We seek, among 11 crystals that contain thallium, a crystal with an elastic constant C44 of 11 GPa. A deviation of 1 GPa is accepted. Each candidate is calculated separately with LDA, using CP2K.

Each candidate's formation energy is available from earlier calculations. These values appear in the table that follows.

```
candidate   structure  formation energy (eV/atom)
InTlSe3           R3m                       -0.31
LaTlHg2       Heusler                       -0.51
Tl2Te5           I4/m                       -0.03
TlBiS2       P6_3/mmc                       -0.46
KTlBr2          P-3m1                       -1.52
Al2TlP3         I-4m2                       -0.33
InTlS2       P6_3/mmc                       -0.65
InTlTe3           R3m                       -0.17
GaTlGe2Te2        R3m                       -0.09
TlAgSe2         I-42d                       -0.14
GaTlTeSe          R3m                       -0.25
```

Earlier results suggest a rule that holds for crystals that contain thallium. Where the formation energy is higher, the elastic constant C44 is mostly lower. We follow this rule in choosing candidates.

First, InTlS2 is calculated. Its elastic constant C44 is 28 GPa.

Too high. We move to a higher formation energy and select TlAgSe2, with -0.14 eV/atom. There the value is 20 GPa.

The value is too high. A higher formation energy is called for, so Tl2Te5 comes next (-0.03 eV/atom). The result is 11 GPa.

With this result the target is met. The search ends here.